To find a crystal with a density of 14.2 g/cm³ (tolerance 0.3 g/cm³) among 13 crystals that contain tantalum, we calculated candidates individually with LDA in ABINIT.

Already known for all candidates, the mean atomic mass is shown below.

| candidate | structure | mean atomic mass (u) |
|---|---|---|
| HfTa2C3 | I4/mmm | 96.1 |
| NaLiTa2O6 | Cmmm | 48.8 |
| TaN | zinc blende | 97.5 |
| TaVN2 | P-6m2 | 65.0 |
| TaNbNi2 | P4/mmm | 97.8 |
| TaAl | Cmmm | 104.0 |
| TaGaPt | half-Heusler | 148.6 |
| NaTaO3 | P4/mbm | 50.4 |
| ZrTaN2 | P-3m1 | 75.0 |
| TaRuSb | half-Heusler | 134.6 |
| Ta3Au | Pm-3n | 185.0 |
| TaAlSiGeO8 | I-4m2 | 36.4 |
| Li2TaNbO6 | Fm-3m | 38.4 |

Among crystals that contain tantalum, a higher mean atomic mass has mostly gone with a higher density in earlier results. The search was guided by this relation.

The first candidate, TaAlSiGeO8, gives a density of 6.2 g/cm³.

With the value below the target, we turned to TaRuSb, whose mean atomic mass is higher at 134.6 u, giving 11.9 g/cm³.

Assuming a linear relation between the last two points, the target corresponds to a mean atomic mass of roughly 174.2 u. Among the candidates left, Ta3Au is closest at 185.0 u, and it yields 18.3 g/cm³.

Following the linear estimate of about 152.7 u for the mean atomic mass, the next candidate was TaGaPt (148.6 u), which yields 14.1 g/cm³.

Accordingly, this is the crystal being sought, found after four runs.